Calculations with MACE-MPA-0 in MACE serve to determine the strain along [0001] under uniaxial stress at which LiHf2InO6 (R3) reaches a uniaxial stress of 2.8 GPa, within 0.3 GPa. The accessible settings are limited to -2, -1, +1 and +2 %, and no intermediate values can be run.

The first run, at +1 %, gives 1.5 GPa. Because more stretching needs more tensile stress, a value that is too low indicates which side to search next. The choice is +2 %, giving 2.8 GPa. Here the result falls within the tolerance, which concludes the search.